At which biaxial strain in the (0001) plane does the band gap of MgS (P3m1) come to 3.85 eV, within 0.02 eV? To answer this, r2SCAN calculations are run in the unnamed plane-wave code at several settings. The set of settings for which runs can be carried out is fixed to -1, 0, +1 and +2 %.

A first run is made at +1 %. It gives 4.00 eV. That is higher than needed. To find out which way to go, a second run is made at 0 %, with the result 4.13 eV. The last two results define a straight line that reaches the target at about +2.2 %. Since the closest setting available is +2 %, the next run uses it and gives 3.85 eV. That is close enough to the target of 3.85 eV, and the search stops after three runs.